## Share of Te replaced by S as a control on the volume per atom of Bi2Te2Se (P2/m)

The target is a volume per atom of 31.61 Å³ for Bi2Te2Se (P2/m), within 0.30 Å³. We calculate with PBE+D3(BJ) in GPAW to locate the share of Te replaced by S that gives it. Runs are available at 0, 25, 50, 75 and 100 % and at no other setting.

The first run, at 25 %, gives 30.32 Å³. The result is too low. One point does not fix the direction, so we test 50 %, which yields 28.90 Å³. From the last two runs, a linear estimate puts the target at about 2 %. The run at 0 %, the nearest available setting, returns 31.75 Å³. With this the search reaches 31.61 Å³ within the tolerance and stops.